For Se (P3_121), the task is to tune the biaxial strain in the (0001) plane until the mean nearest-neighbour distance is 2.4591 Å, within 0.0010 Å. Each setting is calculated with PBE+D3(BJ) in CP2K. We can run the calculation at 0, +1.5, +3 and +4.5 %, but not at settings between these values.

The search begins at 0 %, with a result of 2.4672 Å.

The first run already used the setting at the end of the range, and its value came out too high. Only settings on one side remain, so the next run used +1.5 %, which gave 2.4588 Å.

This result is inside the tolerance, so the search is complete.

For exactly 2.4591 Å, interpolation between the runs gives a setting of about +1.45 %.